Which of the crystals of space group P6/mmm has the wanted bulk modulus

The task is to find, among 11 crystals of space group P6/mmm, one whose bulk modulus is 164.4 GPa within 7.0 GPa. The bulk modulus comes from PET-OMAD-S calculations in UPET, run for one candidate at a time. The formation energy of each candidate is already known from earlier calculations:

| candidate | formation energy (eV/atom) |
|---|---|
| SrGa2Ir3 | −0.46 |
| YB2 | −0.63 |
| HfB2 | −1.05 |
| BaLaAl4 | −0.27 |
| LaCu5 | −0.06 |
| Y3ZrB8 | −0.74 |
| NbB2 | −0.78 |
| CdCu5 | 0.09 |
| SrZn3Cu2 | −0.17 |
| NbMoB4 | −0.55 |
| SrPd5 | −0.34 |

The choice follows a trend seen in earlier results for crystals of space group P6/mmm: those with a higher formation energy mostly have a lower bulk modulus.

First up is BaLaAl4. Its bulk modulus comes out at 40.2 GPa. To bring the value up, the next candidate has a lower formation energy: NbB2 (−0.78 eV/atom). The result is 252.7 GPa. Linearly, the last two results point to a formation energy near −0.57 eV/atom. The next candidate is NbMoB4, whose formation energy of −0.55 eV/atom is nearest, and it gives 267.1 GPa. The value for NbMoB4 went away from the target despite its formation energy, so that property alone does not settle it. The search goes on from here. To bring the value down, the next candidate has a higher formation energy: SrPd5 (−0.34 eV/atom). The result is 125.7 GPa. A linear estimate from the last two points places the target near a formation energy of −0.40 eV/atom. The nearest candidate left is SrGa2Ir3 (−0.46 eV/atom), which gives 163.7 GPa. That result is within the tolerance of the target, so this is the crystal the search was after.